Screening of crystals that contain carbon for density of states near the Fermi level

Calculations with AM05 in Quantum ESPRESSO, made for one candidate at a time, are used to identify which of 12 crystals that contain carbon has a density of states near the Fermi level of 0.12 states/eV per atom, within 0.01 states/eV per atom. For the relaxation of the structures, which was done first, PBE was used.

For all candidates, the mean atomic mass is known already, as listed here.

```json
[
  {"candidate": "Bi2TeC", "structure": "Cm", "mean atomic mass (u)": 139},
  {"candidate": "TaNbCN", "structure": "Pmm2", "mean atomic mass (u)": 75},
  {"candidate": "TiTa3VC5", "structure": "I4mm", "mean atomic mass (u)": 70},
  {"candidate": "Hf2NbC2N", "structure": "I4mm", "mean atomic mass (u)": 81},
  {"candidate": "ZrHfC2", "structure": "R-3m", "mean atomic mass (u)": 73},
  {"candidate": "HfTi2CN2", "structure": "P3m1", "mean atomic mass (u)": 52},
  {"candidate": "Ti4MoCN4", "structure": "R3m", "mean atomic mass (u)": 36},
  {"candidate": "Ti4VCN4", "structure": "R3m", "mean atomic mass (u)": 31},
  {"candidate": "Ti2NbCN2", "structure": "P3m1", "mean atomic mass (u)": 38},
  {"candidate": "HfNb2VC4", "structure": "R3m", "mean atomic mass (u)": 58},
  {"candidate": "Bi2SeC", "structure": "Cm", "mean atomic mass (u)": 127},
  {"candidate": "Nb2CN", "structure": "P4/nmm", "mean atomic mass (u)": 53}
]
```

Guided by earlier results for crystals that contain carbon, in which a higher mean atomic mass mostly came with a lower density of states near the Fermi level, the search picks its candidates accordingly. The first candidate is Nb2CN, with a calculated density of states near the Fermi level of 0.43 states/eV per atom. Since the result exceeds the target, the next candidate is Bi2SeC, with a higher mean atomic mass of 127 u. Its result is 0.12 states/eV per atom. This crystal is therefore the one sought, and the search ends.